Matching a desired heat capacity at 300 K within crystals that contain sodium

Among 13 crystals that contain sodium, we look for one with a heat capacity at 300 K of 24.4 J/(K·mol of atoms) within 0.2 J/(K·mol of atoms). The heat capacity at 300 K is calculated for one candidate at a time with PET-OMAD-S in UPET. The volume per atom of each candidate is known from earlier calculations. The values are listed below.

```
candidate       structure  volume per atom (Å³)
NaSbN2               R-3m                  12.6
NaZnAs             P4/nmm                  20.0
Na8Se3S             Pm-3m                  25.2
K7NaS4              P-43m                  31.7
NaZnP              P4/nmm                  18.4
Na4MgZn3As4         I-42m                  20.6
Na2BrCl            P4/mmm                  24.2
NaMg5               P-62m                  23.7
NaAg3Cl4            Pm-3m                  20.5
Na2S         antifluorite                  23.0
NaScO2               R-3m                  11.6
NaMgSb             P4/nmm                  27.0
Na2AuSn             F-43m                  20.8
```

For crystals that contain sodium, earlier results link the volume per atom to the heat capacity at 300 K. Those with a larger volume per atom mostly have a higher heat capacity at 300 K. The search makes use of this trend.

Candidate 1 is Na2S. Its heat capacity at 300 K is 24.7 J/(K·mol of atoms).

Since the value is too high, Na2AuSn is taken next for its smaller volume per atom of 20.8 Å³. The result is 26.0 J/(K·mol of atoms).

Against expectation, the result for Na2AuSn is further from the target. The volume per atom gives only a rough guide. Since the value is too high, NaSbN2 is taken next for its smaller volume per atom of 12.6 Å³. The result is 19.8 J/(K·mol of atoms).

A linear estimate gives a volume per atom of about 18.7 Å³. Among the remaining candidates, NaZnP comes closest at 18.4 Å³. It gives 24.3 J/(K·mol of atoms).

The result agrees with the target of 24.4 J/(K·mol of atoms) within the tolerance. This crystal is the one looked for.